### Finding the right elastic constant C44 among crystals that contain sodium

Which of 10 crystals that contain sodium had an elastic constant C44 of 6.28 GPa, within 0.90 GPa? The elastic constant C44 was calculated for one candidate at a time with SevenNet-0 in SevenNet 0.13.0. For each candidate, the formation energy was known from previous calculations. These values are collected in the following table.

| candidate | structure | formation energy (eV/atom) |
|---|---|---|
| RbNaBeF4 | P6_3 | -3.0083 |
| NaAuHg | P-6m2 | -0.2555 |
| Na6BiAs | P-6m2 | -0.3862 |
| Na3I2Cl | P-3m1 | -1.5317 |
| NaAgO | P4/mmm | -0.7624 |
| Na6IBrO2 | P4/mmm | -1.3775 |
| Ba3Na2Sr3 | R3m | 0.0119 |
| BaNaHfNbO6 | F-43m | -2.9246 |
| NaPd4Sb2 | R-3m | -0.4595 |
| NaInF4 | R-3m | -2.5709 |

The choice of candidates drew on a pattern seen earlier in crystals that contain sodium: where the formation energy was higher, the elastic constant C44 was mostly lower. First came Na6IBrO2, and its elastic constant C44 turned out to be 21.29 GPa. That was too high, so the next candidate had a higher formation energy: Na6BiAs, with -0.3862 eV/atom. It gave 6.45 GPa. This crystal met the target, and the search ended there.